Using WC in GPAW 26.7.0, I look for the pressure at which AlFe3 (Fm-3m) reaches a density of 7.159 g/cm³, within 0.020 g/cm³. Runs are available at 0, 2.5, 5 and 10 GPa and at no other settings.

My first run is at 2.5 GPa. It gives 7.117 g/cm³.

My current result is too low, and pressure raises the density. I therefore chose 5 GPa and obtained 7.209 g/cm³.

I found no setting that works. The target of 7.159 g/cm³ lies between the results for 2.5 GPa and 5 GPa, which are neighbours in the list, yet both miss the tolerance. Closest: 2.5 GPa, with 7.117 g/cm³. Linear interpolation puts the target near 3.6 GPa.